At which strain along [0001] under uniaxial stress does the minimum direct gap of SrSb2O6 (P-31m) come to 3.238 eV, within 0.004 eV? Calculations with PBEsol in VASP 6.6.1 give the answer. Results can be looked up for the settings -3, -2, -1 and 0 %, but not for any intermediate setting.

At -2 %, the first run gives 3.183 eV. The result is below the target. A single run does not tell us the direction, so a second one follows at -3 %, giving 3.148 eV. The last two runs, joined by a straight line, point to about -0.4 %. The nearest available setting is 0 %. It gives 3.237 eV. This is within the tolerance, so the search stops here.